Finding the strain along [11-20] under uniaxial stress that gives Li4AgCl5 (R-3m) a chosen volume per atom

Problem: find the strain along [11-20] under uniaxial stress for which the calculated volume per atom of Li4AgCl5 (R-3m) lies within 0.010 Å³ of 18.201 Å³. Method: PBE, in VASP. Only the following settings are available for runs: -1, 0, +1 and +2 %.

Starting at 0 %, we find 18.113 Å³. At this stage the value is too low. Physics helps with the next step: stretching a crystal usually gives it more volume. We therefore choose +1 %, which gives 18.197 Å³. That is within the tolerance, and the search is complete.